We look for a band gap of 1.8 eV, within 0.2 eV, among 12 crystals of three elements. Each candidate gets its own r2SCAN calculation in the unnamed code. Already known for all candidates is the mean atomic mass, listed here:

| candidate | mean atomic mass (u) |
|---|---|
| YTiGe (P4/nmm) | 69.8 |
| Sc5Ga3O12 (R3) | 31.3 |
| TiGeO4 (Cmmm) | 30.7 |
| NiCu2Ag (P4/mmm) | 73.4 |
| CaSeO4 (I4_1/a) | 30.5 |
| Sc3BN4 (Cmc2_1) | 25.2 |
| In2AsN (P-4m2) | 79.6 |
| Zn2TeS (P-4m2) | 72.6 |
| SiSn3C4 (P-43m) | 54.0 |
| Rb5Ca2As3 (I4/mmm) | 73.2 |
| Hg3Te2Se (Imm2) | 156.0 |
| KNbO3 (Amm2) | 36.0 |

The choice is guided by earlier results. For crystals of three elements, a higher mean atomic mass mostly means a smaller band gap.

NiCu2Ag is calculated first and gives 0.0 eV. The result is below the target, so we pick a crystal with a lower mean atomic mass. This is KNbO3, with 36.0 u. It yields 2.5 eV. By a linear estimate, the target corresponds to a mean atomic mass of about 46.5 u. Among those left, SiSn3C4 (54.0 u) is closest. The calculation gives 2.0 eV. After three runs, SiSn3C4 reaches 2.0 eV, which meets the target of 1.8 eV.